Among 11 crystals that contain vanadium, we looked for one with a density of 5.611 g/cm³, within 0.300 g/cm³. The density was calculated with PBEsol in SIESTA, candidate by candidate. The mean atomic mass was already known for every candidate. It is listed below.

```
candidate	mean atomic mass (u)
TiVC2 (Fd-3m)	30.7
TaV (P4/mmm)	115.9
VN (NiAs type)	32.5
TaVP2 (Imm2)	73.5
V2FeCuO7 (C2)	30.3
V2CO (P-6m2)	32.5
TiTa2VO8 (Cm)	49.1
V2GaN (P6_3/mmc)	46.4
TaV3Si3Ge (Pmm2)	61.3
HfV2W3 (Cmmm)	138.6
ZrHfV2O8 (C222)	41.6
```

Among crystals that contain vanadium, a higher mean atomic mass had mostly gone with a higher density in earlier results. We used this to choose. The first candidate was HfV2W3. Its density came out as 14.815 g/cm³. That was too high. So a crystal with a lower mean atomic mass came next: VN, with 32.5 u. It gave 6.345 g/cm³. The result was above the target. We chose V2FeCuO7, whose mean atomic mass was lower at 30.3 u. It gave 4.292 g/cm³. The value fell short, so we moved to a higher mean atomic mass. TiVC2, at 30.7 u, gave 5.466 g/cm³. That was within the tolerance, so this crystal was the one sought. No more crystals were tried.